### Selecting from crystals of space group P3m1 by minimum direct gap

Our target is a minimum direct gap of 4.10 eV, with a tolerance of 0.04 eV. The candidates are 9 crystals of space group P3m1. We compute their minimum direct gaps one by one with SCAN in VASP. Earlier calculations provide one number per candidate, the formation energy. The table shows them.

| candidate | formation energy (eV/atom) |
|---|---|
| ScGaSb2 | -0.262 |
| HfSiC2 | -0.191 |
| Al3SbAs2 | -0.430 |
| AlBPN | -0.922 |
| SrAlSiH | -0.526 |
| In3BN4 | 0.089 |
| Cd4Te3Se | -0.519 |
| La2YScO6 | -3.761 |
| GaInP2 | -0.346 |

We can use a trend found in earlier results for crystals of space group P3m1. In these crystals, the minimum direct gap is mostly smaller where the formation energy is higher. That guides our choice.

A first calculation for GaInP2 yields a minimum direct gap of 0.93 eV.

That value is too low. A lower formation energy should help, so we try La2YScO6 (-3.761 eV/atom). The result is 4.10 eV.

The value matches the target within the tolerance. This crystal is the one sought, found after two runs.